**Searching crystals of four elements for a chosen formation energy**

This example searches 13 crystals of four elements for a formation energy of -0.94 eV/atom, within 0.10 eV/atom. Using VASP with LDA, we calculate the candidates one by one.

The table below gives the known mean atomic mass of each candidate.

| candidate | structure | mean atomic mass (u) |
|---|---|---|
| Sc2AlGaO6 | P-6m2 | 28.26 |
| TaNbAg2O6 | R-3 | 58.56 |
| BaSrTi2O6 | Fm-3m | 41.67 |
| Sc2GeTe3Se | Imm2 | 89.19 |
| Y2HfSiO7 | Cm | 45.13 |
| Zn8SiGe2Sn | I4/mmm | 67.92 |
| KGaCuAs2 | P-4m2 | 64.44 |
| Ge2Sb2SeS4 | Cm | 66.22 |
| TiNbCN | I-4m2 | 41.70 |
| ZrMoCN | P3m1 | 53.30 |
| Sr2TiSnO6 | P4/mmm | 43.78 |
| AgAuSeS | R3m | 103.97 |
| TiVCo2Si2 | P2_1/m | 45.47 |

Earlier results for crystals of four elements show that those with a higher mean atomic mass mostly have a higher formation energy, and this guides the choice of candidates.

First we calculate Zn8SiGe2Sn and obtain 0.12 eV/atom.

This is above the target. A lower mean atomic mass should help. ZrMoCN has a mean atomic mass of 53.30 u, and its result is -0.93 eV/atom.

With this result the search ends: this crystal is the one that was looked for.